This search looks for the pressure that gives InBSb2 (P3m1) a volume per atom of 24.66 Å³, to within 0.20 Å³. Each run is a PBEsol calculation in Quantum ESPRESSO 7.5. Calculations are available only at 0, 1.5, 3, 4.5 and 6 GPa.

The first run is made at 0 GPa. The result is 25.21 Å³. The result so far was too high. Since pressure lowers the volume per atom, the next run used 1.5 GPa. It gave 24.56 Å³. The value is within the tolerance of the target, so the search stopped. Between the runs, an interpolation puts exactly 24.66 Å³ at about 1.27 GPa.